We look for the biaxial strain in the (11-20) plane at which AlGa2As2P (P3m1) has a strain normal to the plane of 0.940 %, within 0.090 %, using PBEsol in the unnamed plane-wave code. Only the settings -1.5, -0.75, +0.75 and +1.5 % are available for runs.

At +1.5 %, the first result is -0.809 %. The value so far is too low. Since a crystal that is stretched in a plane usually gets thinner across it, the next run uses +0.75 %, which gives -0.420 %. A straight line through the two latest results hits the target at about -1.87 %. The closest setting is -1.5 %, with a result of 0.936 %. The result lies within the tolerance, and the search is done after three runs.